**The maximum zone-centre phonon frequency without LO shift of crystals of space group C2/m: locating a target value**

The question to be answered is which of 16 crystals of space group C2/m has a maximum zone-centre phonon frequency without LO shift of 207.6 cm⁻¹, within 20.0 cm⁻¹. The maximum zone-centre phonon frequency without LO shift is calculated for one candidate at a time with PET-MAD-S 1.6 in UPET 0.3.1. The table below lists the volume per atom of the candidates, taken from earlier calculations.

| candidate | volume per atom (Å³) |
|---|---|
| Ti4MoN5 | 9.6 |
| Ru3Mo5 | 14.9 |
| Li3Mg2Bi2 | 23.5 |
| ZrTa3C2 | 14.4 |
| NaAu3S2 | 23.5 |
| TaMoN2 | 10.4 |
| Zr2Ti2NbN5 | 10.9 |
| TiMoN2 | 9.9 |
| NbMo3N4 | 10.2 |
| CdPb5Te6 | 33.9 |
| Ir3WO8 | 10.9 |
| Na6ZnCd2 | 28.5 |
| Si2Ge | 21.0 |
| BaW2S6 | 25.4 |
| NaCo2AgO4 | 9.9 |
| Ga6SbPTe4 | 23.3 |

For crystals of space group C2/m, earlier results indicate that the maximum zone-centre phonon frequency without LO shift is mostly lower where the volume per atom is larger. This trend is used in choosing the next candidate.

The search is begun with Zr2Ti2NbN5, for which 550.2 cm⁻¹ is obtained.

A value above the target calls for a crystal with a larger volume per atom. The choice falls on BaW2S6 (25.4 Å³), which yields 434.5 cm⁻¹.

This is too high, so a crystal with a larger volume per atom is taken next: CdPb5Te6, whose volume per atom is 33.9 Å³. It gives 112.7 cm⁻¹.

The linear estimate from the last two results is a volume per atom of about 31.4 Å³. Since Na6ZnCd2, at 28.5 Å³, is the closest candidate remaining, it is calculated next, giving 195.2 cm⁻¹.

Since the target of 207.6 cm⁻¹ is met within the tolerance, this crystal is taken as the answer.